**Screening crystals that contain lead for a given formation energy**

The aim here is to find, among 10 crystals that contain lead, one with a formation energy of -1.008 eV/atom to within 0.100 eV/atom. Each candidate is calculated in turn using PBEsol in the unnamed plane-wave code. Earlier calculations give the volume per atom of each candidate, as listed below.

\begin{tabular}{lrr}
\hline
candidate & structure & volume per atom (Å³) \\
\hline
NaTlPb2I6 & P4/mmm & 47.8 \\
Si5Pb3 & Amm2 & 26.5 \\
YPt2PbP & P4/nmm & 19.9 \\
RuPbO3 & cubic perovskite & 12.1 \\
SiPb6O8 & F-43m & 19.7 \\
Al2PbO4 & Ama2 & 14.2 \\
CdPb3Te4 & Pm-3m & 31.9 \\
GePbAsP & Cm & 21.7 \\
NbPbS2 & P6\_3/mmc & 21.3 \\
HfTiPb2O6 & I4/m & 12.9 \\
\hline
\end{tabular}

Among crystals that contain lead, earlier results indicate that the volume per atom and the formation energy tend to rise together. This is used to guide the choice. Starting with Si5Pb3, the calculation gives 0.363 eV/atom. The last result is too high, which points to a crystal with a smaller volume per atom. For RuPbO3, with 12.1 Å³, we get -0.974 eV/atom. This is the crystal we were looking for, so the search stops here.